In-plane stress of Ti3Ta3Si2C4 (P3m1) as a function of biaxial strain in the (0001) plane

The question is which biaxial strain in the (0001) plane brings the in-plane stress of Ti3Ta3Si2C4 (P3m1) to 2.522 GPa, within 0.600 GPa. It is answered by PET-OMat-S calculations carried out with UPET. Runs are available at -1.6, -0.8, +0.8 and +1.6 % and at no intermediate or further settings.

The first calculation is done at +1.6 % and gives 5.179 GPa.

It is known that more stretching needs more tensile stress. With the current value too high, this points to +0.8 % as the next setting. The run gave 2.698 GPa. This meets the target within the tolerance. The search stops here, with two runs made in total.